### Search among point defects in crystals that contain potassium for a given defect formation energy

Target defect formation energy: 2.4 eV, within 0.2 eV. Candidates: 12 point defects in crystals that contain potassium. Calculated one by one, PBE, GPAW 26.7.0. The table lists the outward shift of the neighbours for each candidate. These values come from earlier calculations.

```
candidate  crystal structure                                                                            defect  mean outward shift of neighbours (Å)
K2TiF6                 P-3m1                                                       K vacancy, cell of 26 atoms                                  0.06
KNaLi2Se2               P4mm                                                K-on-Na antisite, cell of 24 atoms                                  0.02
CsK3Cl4                Pm-3m                                                K-on-Cs antisite, cell of 32 atoms                                 -0.14
K2CaC2O6                R-3m                                                       K vacancy, cell of 32 atoms                                  0.11
KInS2                   R-3m                                                       K vacancy, cell of 27 atoms                                  0.02
K4ZnP2                  R-3m                                                       P vacancy, cell of 27 atoms                                 -0.36
KInBr2                 P-3m1                                                In-on-K antisite, cell of 36 atoms                                  0.00
K4Li2AsP                Amm2  K vacancy (site 2 of 2), −3% biaxial strain in the (001) plane, cell of 31 atoms                                 -0.13
KNaTe                   Pnma                                                      Te vacancy, cell of 23 atoms                                 -0.01
KLi2PS4                I-42m                                                Li-on-P antisite, cell of 32 atoms                                 -0.08
KAgGeF6                F-43m                                                       K vacancy, cell of 35 atoms                                  0.13
CsKTeCl6               F-43m                                                      Cl vacancy, cell of 35 atoms                                 -0.31
```

Earlier results on point defects in crystals that contain potassium: outward shift of the neighbours and defect formation energy mostly rise together. A larger outward shift of the neighbours usually means a higher defect formation energy. This guides which candidate to try.

Run 1 is the Te vacancy in KNaTe. Its defect formation energy comes out at 3.7 eV. Too high. Next comes the K vacancy in K4Li2AsP, whose outward shift of the neighbours is smaller at -0.13 Å. Its result is 1.2 eV. Linear estimate for outward shift of the neighbours: -0.07 Å. The Li-on-P antisite in KLi2PS4 is closest among those left, with -0.08 Å. Value 2.5 eV. That matches the target of 2.4 eV. This is the crystal we looked for.